# Which pressure gives Li3P (P6_3/mmc) the wanted minimum direct gap

We look for the pressure that brings the minimum direct gap of Li3P (P6_3/mmc) to 2.01 eV (tolerance 0.01 eV), calculating with PBEsol in GPAW. Only the settings 0, 3, 6, 9 and 12 GPa are available for runs.

At 0 GPa, the calculation gives 2.05 eV. 3 GPa is tried next and gives 2.00 eV. It was the only direction left, because the first run used an extreme setting and its value was too high. That is close enough to the target of 2.01 eV, and no further runs are needed.